We want the strain along [0001] under uniaxial stress at which Zn3Cd2Se2S3 (R3m) has a band gap of 2.31 eV, within 0.02 eV. The calculations for this are done with r2SCANh in VASP. Before these calculations, the crystal structures had been relaxed with a different method, r2SCAN. Only the settings -3, -1.5, 0, +1.5 and +3 % can be used for the runs, so we have to pick from this list.

The first run, at 0 %, gives 2.34 eV. The result is too high, but a single run does not show which way to move. A second run at -1.5 % gives 2.42 eV. That moved the value away from the target. So we turn around and try +1.5 %, which gives 2.25 eV. So the search ends without a match. The target, 2.31 eV, lies between the results of the neighbouring settings 0 % and +1.5 %, and neither is close enough. Of the two, 0 % comes closest with 2.34 eV. If we join the two results with a straight line, it crosses the target at about +0.5 %.

Here are all the runs from this walkthrough, shown in the order we ran them.

```
strain (%)	band gap (eV)
0	2.34
-1.5	2.42
1.5	2.25
```